# Selecting among crystals of space group P1 that contain sulfur by band gap

Among 8 crystals of space group P1 that contain sulfur, one with a band gap of 1.26 eV, to within 0.04 eV, is sought. Each candidate is calculated in turn with LDA in GPAW. Geometries were taken from a prior relaxation with r2SCAN. For each candidate, the mean atomic mass is known in advance:

```
candidate     mean atomic mass (u)
Na2H6SeSO10                   16.2
AlGaIn2S6                     51.9
Zn2CdHg2PbS6                  87.0
Al2Cu2TeSeS2                  56.5
NaLiY2S4                      42.0
CdPb3Te2SeS                  137.5
MgTiS3                        33.7
AlAgTeS                       73.6
```

Earlier results for crystals of space group P1 that contain sulfur show that those with a higher mean atomic mass mostly have a smaller band gap. This trend guided the choice of candidates.

A first calculation for Al2Cu2TeSeS2 yields 1.12 eV. With the value too low, the next candidate is AlGaIn2S6, with a lower mean atomic mass (51.9 u). It yields 1.25 eV. The crystal matches the target of 1.26 eV. The search ends after two runs.